Which of 8 crystals of four elements has a maximum zone-centre phonon frequency without LO shift of 382 cm⁻¹, within 8 cm⁻¹? We answer this by calculating the maximum zone-centre phonon frequency without LO shift with SevenNet-0 in SevenNet, one candidate after the other.

For each candidate, the volume per atom is already available from earlier calculations. The values are as follows.

| candidate | structure | volume per atom (Å³) |
|---|---|---|
| Be3CdTe2S2 | Cmm2 | 21.177 |
| ZnCd2CuO4 | Pm | 14.285 |
| Ti2SiGeO8 | I-4m2 | 10.420 |
| La4SeSO4 | P2/m | 20.420 |
| BaSrIrO4 | I4mm | 15.115 |
| CaZn6CdS8 | P-42m | 22.201 |
| Cs2LiLaI6 | Fm-3m | 46.365 |
| Co2Ni2SiGe | P3m1 | 11.191 |

Among crystals of four elements, a larger volume per atom has mostly gone with a lower maximum zone-centre phonon frequency without LO shift in earlier results, and the search uses this to choose the next candidate.

1. The search begins with Ti2SiGeO8, whose maximum zone-centre phonon frequency without LO shift is 930 cm⁻¹.
2. Since the value is too high, we pick Cs2LiLaI6, whose volume per atom is larger at 46.365 Å³. The calculation gives 143 cm⁻¹.
3. The target lies above this result, so the search continues with CaZn6CdS8, which has a smaller volume per atom of 22.201 Å³. It yields 314 cm⁻¹.
4. Drawing a straight line through the last two results, we expect the target near a volume per atom of 12.592 Å³. The closest remaining candidate is Co2Ni2SiGe at 11.191 Å³, which gives 335 cm⁻¹.

For a target of 382 cm⁻¹, the results so far and the search rule place the required volume per atom between 10.420 Å³ and 11.191 Å³. None of the candidates not yet tried has a volume per atom in that window, so the search ends without a match after four runs. The best result was 335 cm⁻¹, found for Co2Ni2SiGe.